## Finding the pressure at which MgCd2SnO4 (P4mm) reaches a target mean nearest-neighbour distance

To locate the pressure at which MgCd2SnO4 (P4mm) attains a mean nearest-neighbour distance of 2.1089 Å within 0.0020 Å, we performed PBE calculations in GPAW 26.7.0 at several settings. Only the settings 0, 2.5, 5, 7.5 and 10 GPa are admissible in the runs, which means that the search proceeds over these values alone.

We begin at 0 GPa, where the calculation yields 2.1528 Å. As the current result is too high and pressure usually brings the atoms closer together, the search continues on the side this indicates, with 5 GPa. That run gives 2.1265 Å. From a straight line through the last two points, the target should lie at about 8.3 GPa. The closest setting that can be used is 7.5 GPa, which yields 2.1178 Å. A straight line through the last two runs reaches the target at about 10.1 GPa. The nearest available setting is 10 GPa, and there the calculation gives 2.1103 Å. Since this falls inside the tolerance, the search ends, after four runs in total.